The task is to find the share of Se replaced by Te at which PdSe (NiAs type) has a volume per atom of 20.52 Å³, allowing a deviation of 0.20 Å³. To do so, we perform calculations with PBEsol in the unnamed code. The available settings are limited to 0, 16.7, 50, 83.3 and 100 %, and the answer must be sought among these.

A first calculation is made at 50 %. The result is 19.47 Å³. Because the value is too low and one run gives no sense of direction, we make a second run, at 0 %. This gives 17.84 Å³. A straight line through the last two results reaches the target at about 82 %. The nearest available setting is 83.3 %, which gives 20.51 Å³. The result meets the target of 20.52 Å³ within the tolerance, and no further runs are needed.